This section searches 11 crystals of space group Cm that contain nitrogen for a band gap of 2.97 eV, with a tolerance of 0.10 eV. The band gap of each candidate is computed in turn with GPAW at the PBE level. Structural relaxation had been carried out beforehand with PBEsol. The mean atomic mass of each candidate is already known and is listed below.

\begin{tabular}{lr}
\hline
candidate & mean atomic mass (u) \\
\hline
Al2GaN3 & 27.6 \\
Al2AsN & 35.7 \\
LuY3Si6N8O6 & 34.1 \\
AlGa4InN6 & 42.1 \\
TiMoCN & 42.5 \\
Ga2AsN & 57.1 \\
AlGa3B2N6 & 28.5 \\
Zr3Hf3N4 & 86.5 \\
In2AsN & 79.6 \\
Y3Al3In2N8 & 43.1 \\
ScGa2In3N6 & 51.1 \\
\hline
\end{tabular}

Earlier results for crystals of space group Cm that contain nitrogen show that those with a higher mean atomic mass mostly have a smaller band gap. This was used to guide the choice. The first calculation is for TiMoCN and gives 0.00 eV. Since the value is too low, the next candidate should have a lower mean atomic mass. Al2GaN3 (27.6 u) is chosen and gives 3.39 eV. A straight line through the last two results puts the target at a mean atomic mass of about 29.4 u. Of the candidates left, AlGa3B2N6 comes nearest, with 28.5 u, and it gives 2.95 eV. Since the result agrees with 2.97 eV, this crystal is the one that was looked for.